A crystal with a chosen density among crystals that contain niobium

Among 12 crystals that contain niobium, we look for one with a density of 10.6 g/cm³, within 0.3 g/cm³. Each candidate is calculated in turn with PW91 in VASP 6.6.1.

The candidates and their known mean atomic masses are as follows.

```
candidate         structure  mean atomic mass (u)
TiNb2Re                P2/m                104.97
Li2TaNbS6                R3                 48.01
NbAl2Ru3              P-3m1                 75.01
NbAlCo2              P4/mmm                 59.44
NbPt              NiAs type                143.99
NbBi                 I4_1md                150.94
TiNbW3N5               P3m1                 76.23
NbMo                   Cmmm                 94.43
Ti2Nb3N5             I4/mmm                 44.45
Nb2InC             P6_3/mmc                 78.16
BaNbO3     cubic perovskite                 55.65
Sr2TiNbS6            P4/mmm                 50.84
```

Earlier results for crystals that contain niobium show that those with a higher mean atomic mass mostly have a higher density. This guides the choice among the candidates.

We begin with BaNbO3. Its density comes out as 6.6 g/cm³. The result is below the target. We turn to TiNb2Re, whose mean atomic mass is higher at 104.97 u, and obtain 10.4 g/cm³. Its value matches the target of 10.6 g/cm³ within the tolerance, so this is the crystal the search looked for.